The question is at which biaxial strain in the (001) plane the volume per atom of CaLiSb (P4/nmm) reaches 24.6 Å³, within 0.1 Å³. Calculations with WC in SIESTA answer it. Runs could be performed at 0, +1, +2 and +3 % and at no other settings.

A first calculation at +1 % gives 24.8 Å³. It is known that stretching a crystal usually gives it more volume. As the current value is too high, the next run uses 0 % and gives 24.5 Å³. The result meets the target of 24.6 Å³ within the tolerance, so the search stops here.